Among 12 crystals that contain germanium, a crystal with a band gap of 4.685 eV, within 0.200 eV, is sought. Candidates are calculated one after the other with WC in Quantum ESPRESSO. Prior to these calculations, all structures were relaxed with PBEsol.

The following table gives the mean atomic mass, already known, for each candidate.

```
candidate    structure  mean atomic mass (u)
ZrSi4GeO12        C222                    26
Si3Ge3N8            C2                    30
SiGeO4            Cmmm                    27
SiGe          wurtzite                    50
Pd2Pt2Si3Ge         Pm                    95
Tl2CdGeTe4       I-42m                   138
Si3GeO8           P3m1                    24
SiGe             P-3m1                    50
SiGeSn2            R3m                    85
Ge2PbC3           P3m1                    65
Si2GeSnC2         P3m1                    45
Ti3Co3SiGe2        P-6                    55
```

Among crystals that contain germanium, a higher mean atomic mass has mostly been found together with a smaller band gap in earlier results. The choice of the next candidate is guided by this. A first calculation was made for SiGeO4, giving 3.001 eV. Since the result was too low, Si3GeO8 was chosen next for its lower mean atomic mass of 24 u. A value of 4.808 eV was obtained. Since this crystal meets the target, it is taken as the result of the search, which required two runs.